Problem: among 12 crystals of three elements, find one with a Young's modulus within 8.00 GPa of 141.65 GPa. Method: PET-OMat-S, in UPET, calculating one candidate after another. Before the search, we gather the mean nearest-neighbour distance of each candidate from earlier calculations into a table.

```
candidate                  mean nearest-neighbour distance (Å)
NiCu2Sn (F-43m)                                         2.6195
CoRuO3 (R3c)                                            1.9928
Si4GeSn (Imm2)                                          2.4424
Al5Cu2Ru3 (P2/m)                                        2.5662
SrCuH3 (cubic perovskite)                               2.0371
ScTlS2 (R-3m)                                           2.7635
Co3Ni3Ru (R3m)                                          2.4821
FeNiSi2 (P2_1)                                          2.3058
Pb4TeS3 (Pm-3m)                                         3.0859
BaEuSi4 (P-3m1)                                         2.6730
LaVN2 (P4/mmm)                                          2.3434
PdPtS2 (I4_122)                                         2.3390
```

Earlier calculations on crystals of three elements show that the Young's modulus mostly decreases as the mean nearest-neighbour distance increases. This rule, which we apply only to crystals of three elements, guides the choice. For the first candidate, NiCu2Sn, we obtain a Young's modulus of 75.74 GPa. Since the value is too low, we look for a smaller mean nearest-neighbour distance. LaVN2, at 2.3434 Å, gives 184.19 GPa. A straight line through the last two results puts the target at a mean nearest-neighbour distance of about 2.4517 Å. Of the remaining crystals, Si4GeSn comes nearest (2.4424 Å), and it gives 110.73 GPa. At this point the search stops without a match. From the results so far and the rule that guided the search, the crystal we want should have a mean nearest-neighbour distance between 2.3434 Å and 2.4424 Å, yet none of the untried candidates falls in that range. The closest result came from Si4GeSn, with 110.73 GPa.